## Choice of biaxial strain in the (001) plane to reach a specified density for In5As4P (Cm)

The question addressed here is which biaxial strain in the (001) plane gives In5As4P (Cm) a density of 5.666 g/cm³, to within 0.010 g/cm³. Runs are carried out with r2SCAN in VASP. Calculations can be run only at the following settings: -4.5, -3, -1.5 and 0 %.

The first run, at 0 %, gives 5.380 g/cm³. The value so far is too low. Since stretching a crystal usually lowers its density, the next setting lies on the side this indicates, and -3 % gives 5.565 g/cm³.

The last two points, joined by a straight line, meet the target at around -4.6 %. Taking the nearest available setting, -4.5 %, the result is 5.663 g/cm³. With this the target of 5.666 g/cm³ is met to within tolerance, and no further runs are needed.